### Setting the biaxial strain in the (100) plane to reach a chosen density in TiO2 (Pnma)

For TiO2 (Pnma), we search for the biaxial strain in the (100) plane that brings the density to 3.803 g/cm³. A result within 0.007 g/cm³ counts as a match. The method is r2SCAN, and the program is the unnamed code. Only the following settings are possible for the runs: -1, 0, +1 and +2 %.

The first run is at 0 %. It gives 3.901 g/cm³. It is known that stretching a crystal usually lowers its density. The current value is too high, so the next setting was +2 %. This run gave 3.802 g/cm³.

This is within the tolerance of the target, so the search ends. By interpolation between the runs, the exact target of 3.803 g/cm³ lies at about +1.98 %.